Out of 11 crystals of three elements, I want one whose band gap comes to 2.238 eV within 0.200 eV. The calculations use HSE06@PBE in GPAW, and I do them for one candidate at a time. The crystal structures were relaxed beforehand with PBEsol.

For each candidate I already have the mean atomic mass:

| candidate | structure | mean atomic mass (u) |
|---|---|---|
| TlAsO4 | I-4 | 57.22 |
| BaSnS2 | P2_1/c | 80.04 |
| BeSnP2 | I-42d | 47.42 |
| Na2WO4 | spinel | 41.97 |
| La4Zr3O12 | R-3 | 53.75 |
| Cd3HgTe4 | P-4m2 | 131.03 |
| AlGa5Sb6 | Pm | 92.18 |
| RbAlF4 | P4/mbm | 31.41 |
| Ca3CdO4 | Cmmm | 37.08 |
| Ag2WO4 | spinel | 66.23 |
| Be4Te3Se | P-4m2 | 62.23 |

Earlier results for crystals of three elements show that those with a higher mean atomic mass mostly have a smaller band gap. This relation guides the choice among the candidates. For Cd3HgTe4, the first candidate, I get 1.043 eV. The value lies below the target, which points to a lower mean atomic mass. The next candidate is AlGa5Sb6, with 92.18 u, and it yields 0.843 eV. With AlGa5Sb6 the result moved away from the target. So mean atomic mass alone does not settle it, and I continue. Since the result is below the target, I picked a crystal with a lower mean atomic mass: BaSnS2, at 80.04 u. It gives 2.311 eV. That matches the target of 2.238 eV, and the search ends after three runs.